Search among crystals of space group P-42m for a target effective electron mass

Task: find which of 9 crystals of space group P-42m has an effective electron mass of 0.25 mₑ, within 0.02 mₑ. The effective electron mass is calculated for one candidate at a time with LDA in CP2K. Table of minimum direct gaps for all candidates, taken from earlier calculations:

```
candidate  minimum direct gap (eV)
Mg4Te2SeS                    1.772
Al4SbAsP2                    0.550
YAl2GaN4                     2.735
Cd4Te2SeS                    0.351
AlGaB2N4                     3.368
ScAl2GaN4                    3.520
CaZn6CdS8                    1.854
Zn4Te2SeS                    0.895
Al4SbAs2P                    0.634
```

For crystals of space group P-42m, earlier results link a larger minimum direct gap to a mostly larger effective electron mass. The next candidate is chosen on that basis.

First candidate: Cd4Te2SeS. Calculated effective electron mass: 0.04 mₑ. Since the result is below target, Zn4Te2SeS is chosen for its larger minimum direct gap of 0.895 eV. It gives 0.10 mₑ. The result is too low. CaZn6CdS8, with a larger minimum direct gap (1.854 eV), follows and gives 0.17 mₑ. The last two results, joined by a straight line, point to a minimum direct gap of roughly 2.950 eV. Next: YAl2GaN4 (2.735 eV), result 0.25 mₑ. That matches the target of 0.25 mₑ, so this crystal is the one sought. The search is complete after four runs.